# Finding the biaxial strain in the (0001) plane that gives BN (P6_3/mmc) a target minimum direct gap

The aim of this search is to find the biaxial strain in the (0001) plane at which the minimum direct gap of BN (P6_3/mmc) reaches 3.22 eV, within 0.02 eV. Each run is a WC calculation in Quantum ESPRESSO. The calculations start from structures that were relaxed earlier with rev-vdW-DF2. Runs are available only at the following settings: -1.5, 0, +1.5 and +3 %.

The starting point is 0 %, and the result there is 3.46 eV. The value is too high. Since one run alone does not tell which direction lowers it, a second run follows at +3 %, giving 3.23 eV. With this result inside the tolerance, the workflow stops, having used two runs in total.